To find the biaxial strain in the (0001) plane at which Pt2SbAs (P-6m2) has a strain normal to the plane of -1.706 % (within 0.200 %), I ran a series of SevenNet-0 calculations with SevenNet. The choice is restricted to -2, -1, +1 and +2 %, since those are the only settings at which runs can be made.

At +1 %, the first result is -1.005 %.

Because a crystal that is stretched in a plane usually gets thinner across it, a result that is too high points toward +2 %. Running that setting gives -1.803 %.

That meets the target within the tolerance, so we can stop here.